### GaInAsP (Pmm2): volume per atom against biaxial strain in the (001) plane

For GaInAsP (Pmm2), the volume per atom is to be brought to 24.91 Å³ within 0.03 Å³ by choosing the biaxial strain in the (001) plane. Runs use PET-OMat-S in UPET. No setting other than -1, -0.5, 0, +0.5 and +1 % can be run.

Starting at 0 %, the value comes out at 25.07 Å³.

The value so far is too high. Since stretching a crystal usually gives it more volume, the next setting is −0.5 %, on the side this points to. It gives 24.93 Å³. This is close enough, and the search ends.